Suppose we want the change in volume per atom of NaBiS2 (P4/mmm) to be -2.50 %, give or take 0.30 %. What pressure is needed? Calculations with PW91, using GPAW 26.7.0, will tell us. Only the following settings are available for the runs: 1, 2, 3 and 4 GPa.

Starting at 2 GPa, we obtain -3.26 %. This is below the target. To see which way to move, we need a second run, so we try 4 GPa and get -6.01 %. If we draw a straight line through the last two results, it meets the target at roughly 1.4 GPa. We therefore run at 1 GPa, the closest available setting, and get -1.71 %. So no available setting is close enough. The target of -2.50 % lies between the results of the neighbouring settings 1 GPa and 2 GPa, both outside the tolerance. We report 2 GPa as the closest, with -3.26 %, and note that a straight line between the two results reaches the target at about 1.5 GPa.

The table below lists every run described above, in the order in which they were carried out.

| pressure (GPa) | change in volume (%) |
|---|---|
| 2 | -3.26 |
| 4 | -6.01 |
| 1 | -1.71 |